I looked for the biaxial strain in the (100) plane that brings the density of W2Mo2Se7S (Cm) to 8.17 g/cm³, within 0.01 g/cm³, using CHGNet 0.3.0+D3(BJ) in the chgnet package and trying one setting after another. I should add that I can only run the calculations at -1.5, -0.75, 0, +0.75 and +1.5 % and at nothing in between.

To begin with I tried 0 %, which gave 8.10 g/cm³. Since the value was too low and stretching a crystal usually lowers its density, the sensible next step was -1.5 %. It gave 8.24 g/cm³. A linear estimate from the last two runs gives roughly -0.75 %, and since -0.75 % is the nearest available setting, I ran that and obtained 8.17 g/cm³. Since this lies within the tolerance, the search was complete after three runs.